# Finding the biaxial strain in the (100) plane that gives ScAl3O6 (Cm) a chosen band gap

For ScAl3O6 (Cm), the band gap should reach 4.367 eV, within 0.007 eV. The task is to find the biaxial strain in the (100) plane at which this happens. Each run is a PBE calculation in VASP. Runs are possible only at the following settings: -0.5, 0, +0.5 and +1 %.

The first run, at -0.5 %, gives 4.281 eV. The first result, taken at the outermost setting, was under the target. The search can only move one way from there, so +0.5 % followed, giving 4.349 eV. The last step was in the right direction. More of the same change is needed. The run at +1 % gives 4.386 eV. The settings +0.5 % and +1 % are neighbours. The target of 4.367 eV lies between their results. Neither result is within the tolerance. The closest one is +0.5 %, with 4.349 eV. A straight line between the two results reaches the target at about +0.74 %.